From a set of 10 crystals that contain indium, a crystal with a band gap of 1.084 eV, within 0.040 eV, is to be found. For this, PBE calculations in GPAW are carried out on one candidate after another.

Values of the mean nearest-neighbour distance from earlier calculations are available for all candidates and are collected below.

| candidate | structure | mean nearest-neighbour distance (Å) |
|---|---|---|
| AlInAsP | Pmn2_1 | 2.4638 |
| Al2Ga2InSb2As3 | Cm | 2.5450 |
| InCuGeS4 | I-4 | 2.3074 |
| Al2In2As3P | Pmm2 | 2.4978 |
| AlIn2BiP2 | P3m1 | 2.5510 |
| ScInS3 | Cm | 2.5343 |
| InCuAu | P3m1 | 2.7194 |
| ScInFeS4 | Imma | 2.4135 |
| Al5InN6 | P3m1 | 1.9220 |
| Al2GaInSb2As2 | Fmm2 | 2.5834 |

Earlier results show a trend for crystals that contain indium: those with a larger mean nearest-neighbour distance mostly have a smaller band gap. Candidates are chosen with this in mind. The first calculation concerns Al5InN6. Its band gap comes out at 1.411 eV. The result lies above the target. Moving to a larger mean nearest-neighbour distance, the next candidate is InCuGeS4 (2.3074 Å), which gives 1.092 eV. This satisfies the tolerance, so the crystal is the one sought. The search required two runs in total.